### Shear strain between [001] and [100] needed for Al3Sb2P (I-4m2) to reach a target mean nearest-neighbour distance

The task was to find the shear strain between [001] and [100] at which the mean nearest-neighbour distance of Al3Sb2P (I-4m2) reached 2.5372 Å, within 0.0008 Å. This was determined with PBEsol calculations in VASP. The calculations could be set up at 0, +1.12, +2.25 and +3.38 % and at no other settings.

The first run, at 0 %, gave 2.5395 Å.

The initial setting was at one end of the range, and the result was too high. All remaining candidates lay on one side of it. The next run used +1.12 % and gave 2.5356 Å. Although 2.5372 Å fell between the results for 0 % and +1.12 %, neither was within the tolerance, and these two settings were adjacent. The closest run was +1.12 %, which gave 2.5356 Å. By linear interpolation, the target corresponded to about +0.7 %.